**Finding the strain along [010] under uniaxial stress that gives ZnSiO3 (C2/m) a prescribed volume per atom**

Calculations with MACE-MPA-0 in MACE 0.3.16 are used to determine the strain along [010] under uniaxial stress at which the volume per atom of ZnSiO3 (C2/m) equals 10.07 Å³, within 0.01 Å³. The settings at which a calculation may be performed are restricted to 0, +1, +2 and +3 %.

First, the calculation is carried out at 0 %. The result is 9.89 Å³. It is known that stretching a crystal usually gives it more volume. With the current value too low, the setting is therefore moved to +2 %, and 10.01 Å³ is obtained.

A straight line through the last two runs reaches the target at about +3.0 %. The nearest available setting is +3 %, which gives 10.07 Å³. The result agrees with the target within the tolerance, so the search is stopped after three runs.